**Setting the volume per atom of LiF (rock salt) by pressure**

Sought here is the pressure at which LiF (rock salt) attains a volume per atom of 7.467 Å³, within 0.060 Å³, as calculated with r2SCAN in VASP. For this search, the permitted settings are 0, 5, 10 and 20 GPa and no others.

With the first setting, 0 GPa, the value is 7.874 Å³.

So far the value is too high. Since pressure lowers the volume per atom, the next setting lies on the side that corrects this, and 10 GPa gives 7.120 Å³.

Drawing a straight line through the last two results puts the target near 5.4 GPa, so the next run is at 5 GPa. It gives 7.454 Å³.

Since the result falls within the tolerance of the target, the search ends.